Finding a crystal with a wanted density among crystals of space group I-42m that contain phosphorus

The question was which of 10 crystals of space group I-42m that contain phosphorus has a density of 3.4 g/cm³, within 0.1 g/cm³. The density had to be calculated with r2SCAN in VASP 6.6.1 for one candidate at a time.

The table below lists the mean atomic mass of each candidate, which was known beforehand:

| candidate | mean atomic mass (u) |
|---|---|
| Mg4SnPbP4 | 55 |
| Ga4SbPN2 | 57 |
| Al4AsP3 | 34 |
| Al4As3P | 45 |
| Ga4As3P | 67 |
| In4AsP3 | 78 |
| In4GeP2Te | 90 |
| In2CdGeP4 | 67 |
| Mo3P | 80 |
| Li3PO4 | 14 |

Earlier results for crystals of space group I-42m that contain phosphorus show that those with a higher mean atomic mass mostly have a higher density. I used this to guide the choice of candidates.

I began with Li3PO4, whose density came out as 2.5 g/cm³.

To bring the value up, the next crystal needed a higher mean atomic mass. I took Al4As3P, with 45 u, and the result was 3.4 g/cm³.

The search can stop here, as this crystal matches the target value, 3.4 g/cm³.